This search aims to identify, among 10 crystals that contain tungsten, one whose density equals 9.76 g/cm³ within 0.30 g/cm³. The density of each candidate is computed individually with PBE in CP2K.

The table below gives the known mean atomic mass of every candidate.

```
candidate     structure  mean atomic mass (u)
CdW6PbSe6           P-6                 135.5
TiW2               Fmmm                 138.5
W4N3             I4/mmm                 111.1
WC          zinc blende                  97.9
HfW3Se8              P1                 113.5
OsWP4                Cm                  83.0
NbWSiC           P4/mmm                  79.2
TaNbW2             Pmmm                 160.4
RuW             WC type                 142.5
TaNbW2S2O6           Cm                  66.8
```

Among crystals that contain tungsten, earlier results indicate that a higher mean atomic mass mostly goes with a higher density. The search uses this as a guide.

For HfW3Se8, the first candidate, the result is 9.17 g/cm³.

To bring the result up, a candidate with a higher mean atomic mass is needed. The next calculation is for CdW6PbSe6, with a mean atomic mass of 135.5 u, and gives 9.72 g/cm³.

The target is met by CdW6PbSe6, with 9.72 g/cm³, after two runs.